### Adjustment of pressure to obtain a given mean nearest-neighbour distance in Li (bcc)

The aim is to find the pressure for which Li (bcc) has a mean nearest-neighbour distance of 2.9044 Å, to within 0.0060 Å. Calculations with PBE, carried out in SIESTA 5.4.2, serve this purpose. Results can be obtained at 0, 0.5, 1 and 2 GPa, and at no other settings.

A first calculation is carried out at 0.5 GPa and returns 2.9310 Å.

It is known that pressure usually brings the atoms closer together. As the value at this stage is too high, the search proceeds to 2 GPa, which gives 2.8517 Å.

A straight line through the last two runs reaches the target at about 1.00 GPa. The nearest available setting is 1 GPa, which gives 2.9016 Å.

This value lies within the tolerance, and the search concludes.